Which of 10 crystals that contain hydrogen reaches a mean nearest-neighbour distance of 2.1156 Å, within 0.0200 Å, is settled by calculation. With r2SCAN in the unnamed code, the candidates are treated one at a time.

Before any calculation, we have the mean atomic mass of each candidate, as listed below.

```
candidate	structure	mean atomic mass (u)
MoSnH2O6	R-3	31
Ag2HN	R3m	58
Cd2NiH4	Cmmm	41
HgPb2H6	I4/mmm	69
Na2PdH2	I4/mmm	31
NaLiH4N2	Fdd2	8
KErZnH6	P3m1	31
LiHS	Ama2	13
Na3LiH8Cl4O4	C2/m	14
MgPb2H6	I4/mmm	49
```

In earlier results for crystals that contain hydrogen, the crystals whose mean atomic mass is higher mostly have a mean nearest-neighbour distance that is larger. This trend guides the choice.

The search starts with LiHS. Its mean nearest-neighbour distance is 1.7243 Å.

Too low. Following the rule of thumb, we choose Cd2NiH4, whose mean atomic mass of 41 u is higher, and find 1.7342 Å.

This is too low, so the next candidate should have a higher mean atomic mass: HgPb2H6, with a mean atomic mass of 69 u. It gives 2.1003 Å.

This crystal satisfies the search, which ends here after three runs.